### Ti2N2O (Cmc2_1): biaxial strain in the (010) plane required for a target volume per atom

Calculations with SevenNet-l3i5 in SevenNet determine at which biaxial strain in the (010) plane the volume per atom of Ti2N2O (Cmc2_1) reaches 16.81 Å³ within 0.01 Å³. Runs exist for -1.5, -0.75, 0, +0.75 and +1.5 % and for no other setting.

The first run, at −0.75 %, gives 16.73 Å³. As stretching a crystal usually gives it more volume and the result so far is too low, the search moves to 0 %, giving 16.77 Å³. A straight line through the last two runs reaches the target at about +0.75 %. The nearest available setting, +0.75 %, gives 16.81 Å³. This lies within tolerance, so the search stops after three runs.